At which pressure does the volume per atom of Si8SnC (R3m) come to 17.467 Å³, within 0.090 Å³? Calculations with LDA, run in CP2K 2026.2, are used to settle this. Runs are possible only at the following settings: 0, 3, 6 and 9 GPa.

The initial run is made at 0 GPa and returns 18.718 Å³.

The value obtained so far is too high. Because pressure lowers the volume per atom, the search moves to 6 GPa, which gives 17.648 Å³.

The direction of the last step was right but its size was too small, so 9 GPa is tried next and gives 17.200 Å³.

Between 6 GPa and 9 GPa, two neighbouring settings, the result crosses the target of 17.467 Å³, although neither run lands within the tolerance. The workflow reports 6 GPa as the closest, with 17.648 Å³, and notes that interpolating linearly between the two results gives about 7.2 GPa.